### Worked example: the strain along [1-100] under uniaxial stress at which AlN (wurtzite) reaches a given lattice thermal conductivity at 300 K

The task is to find the strain along [1-100] under uniaxial stress at which AlN (wurtzite) has a lattice thermal conductivity at 300 K of 294.5 W/(m K), within 3.0 W/(m K). Each trial is a PBEsol calculation in VASP. Runs are available at -3, -1.5, 0, +1.5 and +3 % only, so the answer must be sought among these settings.

We begin at -1.5 % and obtain 321.0 W/(m K). This is too high, and a single run cannot tell us which way to go, so a second run is made at +1.5 %. It gives 292.8 W/(m K). The value is now close enough to 294.5 W/(m K), and no further runs are needed.